## Tuning the band gap of Se (P3_121) by varying the biaxial strain in the (0001) plane

For Se (P3_121), find the biaxial strain in the (0001) plane that gives a band gap of 0.488 eV, within 0.010 eV. Method LDA, program PySCF 2.15.1. All structures had been relaxed with PBE+D3(BJ) before these calculations. Choice of setting is restricted to -0.75, 0, +0.75 and +1.5 %.

Start at 0 %, giving 0.350 eV.

Too low, and the direction is not yet known, so a second run at +0.75 %: 0.419 eV.

A straight line through the last two results points to about +1.50 %. +1.5 % is the nearest setting and gives 0.483 eV.

That meets the target of 0.488 eV within tolerance after three runs. Search complete.

The runs are collected in the table below, earliest first.

```
strain (%)  band gap (eV)
0                   0.350
0.75                0.419
1.5                 0.483
```